## Strain along [001] under uniaxial stress and the mean nearest-neighbour distance of YAs (rock salt)

At which strain along [001] under uniaxial stress does the mean nearest-neighbour distance of YAs (rock salt) come to 2.8480 Å, within 0.0030 Å? The question is addressed by calculations with PBE, carried out in CP2K. Calculations are available only at -2.25, -1.5, -0.75 and 0 %, so the question can be answered only for these settings.

For the first run, at 0 %, the value obtained is 2.9143 Å. It is known that stretching a crystal usually moves its atoms apart. With the current value too high, the search therefore continues at −0.75 %, where the result is 2.8924 Å. The last two runs, joined by a straight line, point to roughly −2.27 %. Since −2.25 % is the nearest setting available, it is calculated next and gives 2.8487 Å. Since the target of 2.8480 Å is met within the tolerance, the search stops here.